At which biaxial strain in the (001) plane does the mean nearest-neighbour distance of WMoSi4 (C2/m) come to 2.6094 Å, within 0.0030 Å? We find out with PBEsol in Quantum ESPRESSO 7.5. Only a fixed set of settings is available: -2, -1, 0, +1 and +2 %.

The search starts at 0 %, with a result of 2.5903 Å.

Our current result is too low. Because stretching a crystal usually moves its atoms apart, we choose +2 % next. That run gives 2.6112 Å.

The result is within the tolerance, so no further run is needed.

We interpolate between the runs. Exactly 2.6094 Å comes at about +1.83 %.